Using TPSS in VASP 6.6.1, we calculate the reflectance at 589 nm of 8 crystals that contain oxygen one after the other until one reaches 18.7 % within 0.8 %. All structures enter these calculations after a prior relaxation with r2SCAN.

For each candidate, the band gap is already known from previous calculations. The table collects these values.

```
candidate	structure	band gap (eV)
Ta2ZnO6	P4_2/mnm	3.0
RuO2	rutile	0.0
NbO2	Pbca	0.0
VInO3	R3c	0.0
WO2	Pbca	0.0
In2O3	R-3c	1.3
TiO2	Pbca	2.4
GeO2	Pbca	2.3
```

The choice of the next candidate follows a trend seen in earlier results for crystals that contain oxygen: a larger band gap mostly comes with a lower reflectance at 589 nm. For TiO2, our first candidate, the calculation yields 24.3 %. Since the result exceeds the target, the next candidate has a larger band gap. We take Ta2ZnO6 (3.0 eV) and find 18.5 %. Here the result agrees with the target of 18.7 %, which identifies this crystal as the one sought.